Candidates: 11 films with (0001) faces. The work function of each is calculated in turn with r2SCAN in VASP until one reaches 4.919 eV within 0.040 eV. Candidate mean nearest-neighbour distances from earlier calculations are tabulated below.

```
candidate	crystal structure	film	mean nearest-neighbour distance (Å)
BaPb3(0001)	R-3m	14.2 Å	3.373
B(0001)	R-3m	8.3 Å	1.714
Ti3Sn(0001)	P6_3/mmc	4.7 Å	2.767
Al4CoIr2(0001)	R-3m	6.6 Å	2.470
WMo2(0001)	CdI2 type	5.4 Å	2.532
CrSi2(0001)	P6_222	8.4 Å	2.384
Ga(0001)	R-3m	12.3 Å	2.617
ScSn3(0001)	P6_3/mmc	8.4 Å	3.058
Ru(0001)	hcp	6.4 Å	2.579
LiAg(0001)	–	10 Å, Ag at the surface	2.702
Ag(0001)	hcp	9.5 Å	2.893
```

For films with (0001) faces, earlier results show that those with a larger mean nearest-neighbour distance mostly have a smaller work function. The next candidate is chosen on this basis.

1. The search starts with Al4CoIr2(0001), which gives 4.458 eV.
2. The result is below the target, so the next candidate has a smaller mean nearest-neighbour distance: CrSi2(0001), at 2.384 Å. It gives 4.187 eV.
3. The result for CrSi2(0001) moved away from the target, contrary to the rule of thumb. The mean nearest-neighbour distance is therefore not the only factor. The search continues. Since the value falls short of the target, B(0001) is chosen next for its smaller mean nearest-neighbour distance of 1.714 Å. Result: 4.917 eV.

This is the crystal sought, and the search ends.